Aim: find the biaxial strain in the (001) plane at which AlGaSbAs (Pmm2) has a volume per atom of 25.52 Å³, within 0.03 Å³. Method: PBEsol, run in Quantum ESPRESSO. The available settings are -2.4, -1.6, -0.8 and 0 %, and no others.

First run at 0 %: the result is 25.73 Å³. −1.6 % is tried next because the value so far is too high and stretching a crystal usually gives it more volume. The result is 25.29 Å³. The last two runs, joined by a straight line, point to about −0.76 %. The run is made at −0.8 %, the nearest setting, and gives 25.51 Å³. That meets the target of 25.52 Å³ within the tolerance, so no further runs are needed.

Table of runs, in order of calculation.

| strain (%) | volume per atom (Å³) |
|---|---|
| 0 | 25.73 |
| −1.6 | 25.29 |
| −0.8 | 25.51 |